This section seeks the strain along [010] under uniaxial stress at which ScAlGaInO6 (Cm) attains a band gap of 2.82 eV, to within 0.01 eV, using PBEsol as implemented in Quantum ESPRESSO 7.5. Calculations are available only at -0.8, 0, +0.8 and +1.6 %, so the answer can be given only in terms of these settings.

Starting at -0.8 %, the first run returns 2.95 eV. The opening run used a setting at the limit of the range, and its value turned out to be too high. This left only one side of the range open, so the search moved on to +0.8 %, where the value was 2.87 eV. The last two runs, joined by a straight line, suggest that the target lies at about +1.80 %. The next run therefore uses +1.6 %, the nearest setting available, and gives 2.82 eV. The target is met at +1.6 %, where the value comes to 2.82 eV, and three runs were needed in all.